### Crystals that contain magnesium: selecting by maximum zone-centre phonon frequency without LO shift

Which of these 13 crystals that contain magnesium has a maximum zone-centre phonon frequency without LO shift of 211 cm⁻¹, within 20 cm⁻¹? Each candidate is calculated in turn, with PET-OMAD-S in UPET.

The table gives the mean atomic mass, known for all candidates.

| candidate | structure | mean atomic mass (u) |
|---|---|---|
| Mg3Ag2P2S | P4/mmm | 48 |
| MgNi3B | Pm-3m | 42 |
| Mg2Ni3O8 | P6_3mc | 27 |
| Mg6TeSe3S2 | C2 | 48 |
| Li2MgTl | Heusler | 61 |
| BaMgGa3 | I-4m2 | 74 |
| SrMgCuSb2 | P3m1 | 84 |
| Mg2AsI | R3m | 63 |
| LiMgN | half-Heusler | 15 |
| LiMgRhSn | F-43m | 63 |
| MgWO4 | P2/c | 45 |
| MgGeP2 | I-42d | 40 |
| MgCdAg2 | Heusler | 88 |

In crystals that contain magnesium, the maximum zone-centre phonon frequency without LO shift is mostly lower where the mean atomic mass is higher. Earlier results show this, and we use it to choose.

1. First candidate: SrMgCuSb2, giving 273 cm⁻¹.
2. Since the result is too high, the next candidate has a higher mean atomic mass. This is MgCdAg2, with 88 u. Its result: 216 cm⁻¹.

That is close enough to 211 cm⁻¹. This crystal is the answer.